Minimum direct gap of Ga7InSe7S (P3m1) as a function of strain along [11-20] under uniaxial stress

This entry determines the strain along [11-20] under uniaxial stress at which Ga7InSe7S (P3m1) attains a minimum direct gap of 0.61 eV, within a tolerance of 0.01 eV. The calculations use PBE+D3(BJ) and were run in GPAW. Calculations can be performed only at the following settings: -1, 0, +1 and +2 %.

Starting at 0 %, one obtains 0.78 eV.

Being too high, this value calls for a second run, since the direction of change cannot be inferred from one result. At +2 % the value is 0.61 eV.

The result is thus close enough to the target, and the search is complete after two runs.